# Effect of strain along [110] under uniaxial stress on the minimum direct gap of SiO2 (rutile)

This section determines, by GLLB-SC calculations in GPAW, the strain along [110] under uniaxial stress for which the minimum direct gap of SiO2 (rutile) is 8.532 eV, within 0.020 eV. The crystal structures were relaxed beforehand with PBEsol, a different method from the one used for these values. Runs are restricted to the settings -2, -1, 0, +1 and +2 %.

The first run, at 0 %, gives 8.640 eV. The value lies above the target. To establish the direction, a second run is made at −2 %, with the result 8.843 eV. A linear estimate from the last two runs places the target near +1.1 %. The closest available setting is +1 %, which gives 8.542 eV. This meets the target: at +1 % the value is 8.542 eV, after three runs.